The density of WMoO6 (P4/mmm) as a function of biaxial strain in the (001) plane

For WMoO6 (P4/mmm), which biaxial strain in the (001) plane brings the density to 5.557 g/cm³, give or take 0.008 g/cm³? We find out by running r2SCAN in the unnamed code. In this set of calculations, runs are possible at 0, +0.5, +1 and +1.5 % and nowhere in between.

Starting at 0 %, we obtain 5.717 g/cm³. So far the result is too high. We know that stretching a crystal usually lowers its density. That points us to +1 %, and this run gives 5.613 g/cm³. Drawing a straight line through the last two results, we expect the target at about +1.54 %. At +1.5 %, the nearest setting we can use, the result is 5.562 g/cm³. That meets the target, so we stop after three runs.